The aim is a density of 5.169 g/cm³ for SnGeSiC (R3m), within 0.010 g/cm³, and the setting to vary is the biaxial strain in the (0001) plane. Each run is a PBE calculation in CP2K 2026.2. I can only run the calculation at -3, -2, -1 and 0 %, so I will restrict the search to these settings.

At 0 % I obtain 4.987 g/cm³.

So far the result is too low, and I know that stretching a crystal usually lowers its density. That points me to -2 %. It gives 5.162 g/cm³.

That is within the tolerance, so I stop here.